Searching crystals of space group I4/mmm for a target volume per atom

Which of these 14 crystals of space group I4/mmm has a volume per atom of 31.95 Å³, within 1.00 Å³? I calculate the volume per atom one candidate at a time, with PBE in VASP.

The table gives the known mean atomic mass of every candidate.

| candidate | mean atomic mass (u) |
|---|---|
| Ti2Re2Pb | 135 |
| SrMg3O4 | 28 |
| HfAg2Sn2 | 126 |
| Sr3Be | 68 |
| Lu | 175 |
| Be2Sb | 47 |
| Na2Hf2Cd | 103 |
| InP | 73 |
| SrPd2As2 | 90 |
| Be3Cd2Te | 63 |
| MnO3 | 26 |
| InBiO | 113 |
| Pb5Te2Se3 | 153 |
| Ag | 108 |

Earlier results for crystals of space group I4/mmm show that those with a higher mean atomic mass mostly have a larger volume per atom. I use this to choose candidates.

1. I start with MnO3. Its volume per atom comes out at 8.50 Å³.
2. Too low a result was obtained, and the next candidate, Pb5Te2Se3, was picked for its higher mean atomic mass of 153 u. Its result is 32.29 Å³.

This is the crystal I was looking for.